### Which pressure gives CuBiI2Br2 (P2/m) the required minimum direct gap

vdW-DF-C09 calculations in SIESTA locate the pressure that gives CuBiI2Br2 (P2/m) a minimum direct gap of 0.377 eV, within 0.010 eV. The crystal structures come from an earlier relaxation with PBE+D3(BJ). We can run calculations only at 0, 1.5, 3, 4.5 and 6 GPa.

Starting at 0 GPa, the result is 0.335 eV. The search opens at the extreme end of the range, and the result there is too low. That leaves settings on one side only. We run 3 GPa next and obtain 0.477 eV. From the last two runs, a linear estimate gives about 0.9 GPa. The closest setting is 1.5 GPa, and it gives 0.405 eV. The available settings do not include one that hits the target. Settings 0 GPa and 1.5 GPa are adjacent and their results enclose 0.377 eV, but both miss the tolerance. Setting 1.5 GPa gives the closer value, 0.405 eV. A straight line through the two results crosses the target at about 0.9 GPa.